We look for the biaxial strain in the (001) plane that brings the mean nearest-neighbour distance of NbCrN (P4/nmm) to 2.065 Å, within 0.001 Å, using PBE calculations in VASP. Only the settings -1.2, 0, +1.2 and +2.4 % are available for runs.

First run: 0 %, giving 2.070 Å.

The result exceeds the target. A second run, at +1.2 %, shows the direction and gives 2.068 Å.

A linear estimate from the last two runs gives about +3.0 %. The next run uses the nearest setting, +2.4 %, and gives 2.066 Å.

That is within the tolerance. The search stops here, after three runs.